This section asks what biaxial strain in the (001) plane brings the band gap of HfSi2SnO8 (Imm2) to 3.73 eV. A tolerance of 0.01 eV applies, and the calculations use r2SCAN in GPAW. No settings other than -0.8, 0, +0.8 and +1.6 % can be run.

At 0 %, the first calculation gives 3.78 eV.

The target lies below this value. A second run at +1.6 % is needed to see which way the value moves. It returns 3.70 eV.

A linear estimate from the last two results points to about +1.00 %. The closest setting that can be used is +0.8 %. It yields 3.74 eV.

This lies within the tolerance of the target, and the search ends.